Our goal is a minimum optical phonon frequency of 107 cm⁻¹ for CuSe (P4/nmm), within 1 cm⁻¹, and the setting we can change is the biaxial strain in the (001) plane. We find it by running PBE+D3(BJ) calculations in GPAW. To answer this, we work with a short list of settings: 0, +0.8, +1.6 and +2.4 %. No other settings can be used for the runs.

We begin at 0 %. This first run gives 110 cm⁻¹. With +1.6 %, the next run gives 103 cm⁻¹. We chose this setting because the first run, made at one end of the range, gave a value that was too high, which leaves only the settings on one side. If we draw a straight line through the last two results, it meets the target at roughly +0.69 %. We take the closest available setting, +0.8 %, and get 107 cm⁻¹. This is close enough to the target of 107 cm⁻¹, so the search ends after three runs.